The aim of this series of runs is to find the biaxial strain in the (111) plane at which the mean nearest-neighbour distance of AlN (rock salt) reaches 2.001 Å, within 0.002 Å. Each run is a PBEsol calculation in Quantum ESPRESSO. Runs can be carried out at -2, -1, 0, +1 and +2 % and at no other settings.

The search begins at 0 %, where the result is 2.024 Å. The result up to here was too high. Given that stretching a crystal usually moves its atoms apart, the appropriate next setting was −1 %, and it gave 2.012 Å. A straight line through the last two runs reaches the target at about −1.9 %. The nearest available setting is −2 %, and the run there gives 2.000 Å. This meets the target of 2.001 Å within the tolerance, and the search stopped after three runs in total.